For Zr2Ti3N5 (I4/mmm), I look for the biaxial strain in the (001) plane at which the density comes to 6.452 g/cm³, within 0.010 g/cm³, using PBEsol in Quantum ESPRESSO 7.5. I can run the calculations at -1.5, -0.75, 0, +0.75 and +1.5 % and at no other settings.

The first result, at 0 %, is 6.305 g/cm³. The value so far is too low. Since stretching a crystal usually lowers its density, I move to -1.5 %, which gives 6.456 g/cm³.

That result is close enough to 6.452 g/cm³, and the search ends after two runs. By interpolation between the runs, the value would be exactly 6.452 g/cm³ at about -1.460 %.